Our goal here: a mean nearest-neighbour distance of 2.15 Å for ZnTe (zinc blende), within 0.03 Å, by choosing the right share of Te replaced by O. All runs are done with PET-OMat-S in UPET 0.3.1. Runs can only be done at the following settings: 0, 25, 75 and 100 %.

The first run, at 0 %, gives 2.68 Å.

The first run, at the outermost setting, gave a value that is too high. With that, the search can only move in one direction. Next comes 75 %, with a result of 2.14 Å. That is close enough to 2.15 Å, and the search ends after two runs.